## Search of crystals that contain sulfur for a specified value of mean nearest-neighbour distance

The aim is to identify which of 12 crystals that contain sulfur has a mean nearest-neighbour distance of 2.9910 Å, within 0.0200 Å. The mean nearest-neighbour distance is calculated for one candidate at a time, using r2SCAN in VASP 6.6.1. Each candidate is listed below together with its mean atomic mass, which is already known.

| candidate | structure | mean atomic mass (u) |
|---|---|---|
| Zn4SeS3 | Pm | 54.6 |
| Li2VCuS4 | P-42m | 32.1 |
| Zr6FeTeS | P-6 | 84.8 |
| CsHgMoS4 | F-43m | 79.7 |
| NbCu3S4 | I-42m | 51.5 |
| Li2MgSnSe3S | Pc | 53.2 |
| Zn3Be2HgS6 | P3m1 | 50.6 |
| SnPb5Se3S3 | C2/m | 124.0 |
| MnCdS2 | R3m | 57.9 |
| AlGaTeS2 | Imm2 | 57.7 |
| Mg2PbS3O12 | P6_3/m | 30.2 |
| ZnCd9Hg2S12 | Cm | 77.6 |

In earlier results for crystals that contain sulfur, those with a higher mean atomic mass have mostly shown a larger mean nearest-neighbour distance. The search makes use of this relation when selecting candidates.

The search begins with Zn3Be2HgS6. Its mean nearest-neighbour distance is calculated to be 2.2434 Å.

Being below the target, this result points to a crystal with a higher mean atomic mass. SnPb5Se3S3, whose mean atomic mass is 124.0 u, gives 2.9914 Å.

With this result the search is complete after two runs. The crystal matches 2.9910 Å within the tolerance.